**Screening of crystals that contain arsenic for density**

The search seeks, among 13 crystals that contain arsenic, one with a density of 5.572 g/cm³ to within 0.100 g/cm³, calculating each candidate in turn with HSE06 in VASP 6.6.1. Known values of mean atomic mass for the candidates are as follows.

```
candidate             mean atomic mass (u)
Al2Ga3As5 (Imm2)                     63.77
Al3InAs4 (Pmm2)                      61.93
CsNa2As (Heusler)                    63.45
Al2SbAs (P-3m1)                      62.66
ZnGa4As4S (R3m)                      67.60
YAs (rock salt)                      81.91
Ga6Cu2AsP3Te4 (Fmm2)                 76.48
Mg2ZnAs2 (P3m1)                      52.77
In2BiAs (P-4m2)                     128.39
GaBAsP (R3m)                         46.61
YAsO3 (R3m)                          42.36
Ga2CdPbAs4 (I-42m)                   94.84
Al3As2P (I-4m2)                      43.63
```

The choice is guided by earlier results for crystals that contain arsenic, in which the density is mostly higher where the mean atomic mass is higher.

The first candidate, YAsO3, gives a density of 4.044 g/cm³. Since the value is too low, YAs follows, with its higher mean atomic mass of 81.91 u. The result is 5.555 g/cm³. The search ends here, as this crystal fulfils the requirement.